The task is to find the biaxial strain in the (0001) plane that gives SnSeS (P3m1) a mean nearest-neighbour distance of 2.633 Å, to within 0.001 Å. The runs use PBE+D3(BJ) in VASP. Calculations are available only at the following settings: -1, -0.5, 0, +0.5 and +1 %.

The search begins at 0 %, with a result of 2.643 Å.

So far the result is too high. It is known that stretching a crystal usually moves its atoms apart. The search therefore continues with -1 % and obtains 2.633 Å. This lies within the tolerance of the target, so the search ends after two runs.